The question is which of 12 crystals of space group Cm that contain sulfur has a density within 0.2 g/cm³ of 4.5 g/cm³. Calculations with SevenNet-0+D3(BJ) in SevenNet 0.13.0 are made for one candidate after another.

The candidates and their known mean atomic masses are listed below.

\begin{tabular}{lr}
\hline
candidate & mean atomic mass (u) \\
\hline
ZnCd3SeS3 & 72.2 \\
Mo4Se5S3 & 72.9 \\
ZrTi3S4O4 & 35.6 \\
Ga2In2SeS3 & 68.0 \\
PtSn2SeS5 & 74.6 \\
Sn3Se4S2 & 81.8 \\
ZrHf2Se4S2 & 92.0 \\
WSeS & 98.3 \\
Ga3In3Se4S2 & 77.8 \\
Si4SN4O & 21.6 \\
W2SeS3 & 90.5 \\
AlGaS3 & 38.6 \\
\hline
\end{tabular}

Earlier results for crystals of space group Cm that contain sulfur point to a relation between mean atomic mass and density. A higher mean atomic mass mostly comes with a higher density. The search is guided by this relation.

The first candidate, ZnCd3SeS3, gives 4.9 g/cm³. The result is above the target. The next candidate, Ga2In2SeS3, has a lower mean atomic mass of 68.0 u and gives 4.6 g/cm³. This value is within the tolerance. The search thus ends after two runs with this crystal.